At which share of Ti replaced by Hf does the lattice parameter b of Ti3Nb2C2N3 (Imm2) reach 4.310 Å, within 0.008 Å? This is determined by calculations with PBEsol in VASP 6.6.1. No settings other than 0, 33.3, 66.7 and 100 % were considered in the calculations.

The value obtained in the first run, at 100 %, is 4.474 Å. The extreme setting used first gave too high a value. Consequently, only the settings on one side were left to be tried, and the run with 66.7 % followed, yielding 4.408 Å.

The direction of the last step was correct, but the step was too small. A run at 0 %, further in the same direction, gives 4.308 Å. This value lies within the tolerance, so the search was concluded after three runs.

A complete record of the runs, arranged in the order in which they were made, is given in the table below.

| share replaced (%) | b (Å) |
|---|---|
| 100 | 4.474 |
| 66.7 | 4.408 |
| 0 | 4.308 |